Screening crystals that contain scandium by minimum direct gap

Which of 9 crystals that contain scandium has a minimum direct gap of 5.2 eV, within 0.1 eV? We calculated the minimum direct gap for one candidate at a time with r2SCAN+D3(BJ)-ATM in the unnamed code. The crystal structures had been relaxed beforehand with r2SCAN.

The table lists the known mean atomic mass of every candidate.

```
candidate   structure  mean atomic mass (u)
Sc2S3            C2/m                  37.2
ScTaO4           C2/c                  48.3
ScCuS2          I-42d                  43.2
ScIn2Cu3O6       C2/m                  46.8
Sc2Ge2O7         C2/m                  31.6
Sc2SiGeO7          Cm                  27.5
ScGaSiGeO7         P1                  29.8
YScSi2O7           C2                  27.5
Sc2AlInO6          R3                  32.8
```

The choice is guided by earlier results for crystals that contain scandium: in these, a higher mean atomic mass usually comes with a smaller minimum direct gap.

Starting with ScTaO4, we obtain 4.4 eV. Too low. A lower mean atomic mass should help, so ScCuS2 (43.2 u) comes next, giving 1.5 eV. For ScCuS2 the value went the wrong way despite the rule of thumb, which shows that the mean atomic mass does not decide everything. We carried on. Since the value falls short, we chose Sc2SiGeO7, with a lower mean atomic mass of 27.5 u, and obtained 5.2 eV. This meets the target of 5.2 eV, so it is the crystal in question.